### Finding a target maximum zone-centre phonon frequency without LO shift among crystals of the CsCl type

Among 11 crystals of the CsCl type, we looked for one with a maximum zone-centre phonon frequency without LO shift of 120 cm⁻¹, within 6 cm⁻¹. The maximum zone-centre phonon frequency without LO shift was calculated with PET-OMat-S in UPET 0.3.1, candidate by candidate. The table shows the mean nearest-neighbour distance of the candidates, as found in earlier calculations.

```
candidate  mean nearest-neighbour distance (Å)
TiAl                                      2.76
TiCo                                      2.58
TaNb                                      2.87
CuRu                                      2.56
HfPb                                      3.15
LaAg                                      3.32
YAg                                       3.16
CaTl                                      3.38
InIr                                      2.82
DyAl                                      3.11
LaMg                                      3.44
```

Among crystals of the CsCl type, a larger mean nearest-neighbour distance had mostly gone with a lower maximum zone-centre phonon frequency without LO shift in earlier results. We used this to choose. The first candidate was TiAl. Its maximum zone-centre phonon frequency without LO shift came out as 314 cm⁻¹. The result was above the target. We chose CaTl, whose mean nearest-neighbour distance was larger at 3.38 Å. It gave 118 cm⁻¹. This crystal met the target of 120 cm⁻¹. The search ended.